# Controlling the mean nearest-neighbour distance of IrW (Pmma) with the thickness of a film with (001) faces

Runs with PET-OMat-S in UPET were used to locate the thickness of a film with (001) faces at which the mean nearest-neighbour distance of IrW (Pmma) equals 2.717 Å to within 0.002 Å. The set of possible settings is fixed: 4.8, 9.6, 14.4 and 19.2 Å.

The first run, at 9.6 Å, gives 2.708 Å.
The result lies below the target, so a second point is needed to find the direction. At 4.8 Å the value is 2.670 Å.
Since the result moved the wrong way, the search turns around to 19.2 Å. The value there is 2.723 Å.
With the target between the values at 9.6 Å and 19.2 Å, the next setting is 14.4 Å. The result there is 2.718 Å.
The value is acceptably close to 2.717 Å, so no further runs are needed.